Reaching a target band gap in Se (P3_121) by varying the share of Se replaced by S

We want the share of Se replaced by S at which Se (P3_121) has a band gap of 0.8 eV. A deviation of up to 0.1 eV is acceptable. The calculations use PBE+D3(BJ) in VASP. Runs are available only at 0, 33.3, 66.7 and 100 %.

The first run, at 66.7 %, gives 1.4 eV.

We are above the target. To learn the direction, a second run is needed. At 100 % it gives 1.8 eV.

The value moved away from the target. We switch to the other side, at 33.3 %, which gives 1.0 eV.

Right direction, not yet far enough. The run at 0 % yields 0.4 eV.

The target, 0.8 eV, falls between the results for 0 % and 33.3 %. These two settings are neighbours. Neither run comes within the tolerance. 33.3 % is closest, with 1.0 eV. Linear interpolation puts the target at about 22 %.